# Choosing among crystals of space group Imm2 that contain sulfur by their longitudinal speeds of sound

Problem: find a crystal among 12 crystals of space group Imm2 that contain sulfur with a longitudinal speed of sound of 3.0 km/s, within 0.1 km/s. Method: calculate the longitudinal speed of sound with PET-OMAD-S in UPET 0.3.1, candidate by candidate. Earlier calculations give the volume per atom of each candidate, as listed in the table below.

| candidate | volume per atom (Å³) |
|---|---|
| ZnCd2S3 | 22.75 |
| Zn3SeS2 | 20.21 |
| Cd5TeSe2S2 | 27.76 |
| Zn5TeSe3S | 22.77 |
| Cd2HgSeS2 | 26.00 |
| ZnCd4Se2S3 | 24.74 |
| Hg5Te4S | 32.53 |
| Zn3TeSeS | 23.04 |
| ZrHfSi2SeS | 17.09 |
| Hg3TeSeS | 29.46 |
| Sc2GeSeS3 | 20.60 |
| Cd3TeSeS | 28.84 |

The choice is guided by earlier results for crystals of space group Imm2 that contain sulfur, in which a larger volume per atom mostly comes with a lower longitudinal speed of sound.

Our first choice is Zn3SeS2, and its longitudinal speed of sound is 4.9 km/s. Since the value is too high, we choose Cd3TeSeS, whose volume per atom is larger, at 28.84 Å³. Its result is 3.5 km/s. A linear estimate based on the last two results points to a volume per atom of about 31.92 Å³. We take Hg5Te4S, whose volume per atom of 32.53 Å³ is closest among those left, and get 2.7 km/s. From a straight line through the two latest results, we expect the target near a volume per atom of 31.15 Å³. The nearest remaining candidate is Hg3TeSeS, with 29.46 Å³, which gives 2.8 km/s. To summarize the outcome: the wanted crystal should have a volume per atom between 28.84 Å³ and 29.46 Å³, judging by the results and by the rule used throughout. None of the untried candidates lies there, so the search stops without a match. For reference, the closest value is 2.8 km/s, found for Hg3TeSeS.